Point defects in crystals that contain sulfur with a chosen change in volume per atom

We search 10 point defects in crystals that contain sulfur for a change in volume per atom of 4.684 %, within 0.100 %. The calculations use PBEsol in VASP. One candidate is done at a time.

From earlier calculations, the distance to the site's neighbours is known for every candidate. It is listed below.

```
candidate	crystal structure	defect	mean distance to neighbours (Å)
Sn2SeS3	Imm2	As-doped, cell of 24 atoms	2.7291
Sc2S3	Fddd	Pb-doped, cell of 40 atoms	2.7144
GaAgSeS	P-4	Zn-doped, cell of 32 atoms	2.3161
ScCuTeS	Pmm2	Zr-doped, cell of 32 atoms	2.4280
Cd2HgS3	P3m1	Se-doped, cell of 36 atoms	2.6253
Zn2TeS	P3m1	6.25% Al	2.6112
Al3S4	Fd-3m	Pb-doped, cell of 28 atoms	2.7687
Zn6SeS5	P3m1	Br-doped, cell of 36 atoms	2.6339
KPt2S3	R-3m	P-doped, cell of 24 atoms	2.2893
NbTl3Se2S2	Fmm2	12.5% P, −2.4% biaxial strain in the (001) plane	2.3811
```

The choice rests on earlier results for point defects in crystals that contain sulfur. In these, the distance to the site's neighbours and the change in volume per atom mostly rise together. The search begins with Zr-doped ScCuTeS, whose change in volume per atom is 0.049 %. The value falls short. The choice moves to a larger distance to the site's neighbours: Pb-doped Al3S4, at 2.7687 Å. It gives 4.724 %. This crystal matches the target 4.684 %. The search stops after two runs.